Which of 11 selenium-doped crystals has a change in volume per atom of 5.49 %, within 0.20 %? We calculate the change in volume per atom with SevenNet-0+D3(BJ) in SevenNet, one candidate at a time. From earlier calculations, each candidate has the following distance to the site's neighbours:

| candidate | crystal structure | defect | mean distance to neighbours (Å) |
|---|---|---|---|
| ZrSiTe | P4/nmm | Se-doped, cell of 48 atoms | 2.7483 |
| FeS2 | Pnnm | Se-doped, cell of 24 atoms | 2.3210 |
| SbOF | Pnma | Se-doped, cell of 24 atoms | 2.5352 |
| Ge3N4 | P6_3/m | Se-doped, cell of 28 atoms | 2.3516 |
| BiSb3Te4S2 | R3m | Se-doped, cell of 30 atoms | 2.8962 |
| MgZnO2 | Cm | Se-doped, cell of 32 atoms | 2.3660 |
| Al2GaSb3 | I-4m2 | Se-doped, cell of 30 atoms | 2.4942 |
| MoSnS4 | P-6m2 | Se-doped, cell of 24 atoms | 2.5616 |
| Ga4SbAs2P | P3m1 | Se-doped, cell of 32 atoms | 2.5441 |
| GaN | zinc blende | Se-doped, cell of 32 atoms | 2.3691 |
| HfNb3O6 | R-3 | Se-doped, cell of 40 atoms | 2.5543 |

Among selenium-doped crystals, a larger distance to the site's neighbours mostly goes with a smaller change in volume per atom, according to earlier results. This guides our next pick.

For Se-doped HfNb3O6, our first candidate, the change in volume per atom is 2.24 %. Since the value lies below the target, we move to a smaller distance to the site's neighbours and take Se-doped Ge3N4, at 2.3516 Å. It yields 5.29 %. This is the crystal we are looking for, so the search stops here.